Zn3TeS2 (P3m1): the biaxial strain in the (0001) plane that gives an in-plane stress of −1.38 GPa within 0.30 GPa is sought. Each run uses PET-OMAD-S in UPET 0.3.1. Only -2, -1, +1 and +2 % are open for calculation.

The starting run, at +2 %, yields 2.32 GPa. Current result: too high. Because more stretching needs more tensile stress, +1 % is the setting to try next. The run gives 1.24 GPa.

Drawing a line through the last two results gives about −1.4 %. At −1 % the result is −1.35 GPa. That meets the target of −1.38 GPa within tolerance. Search closed after three runs.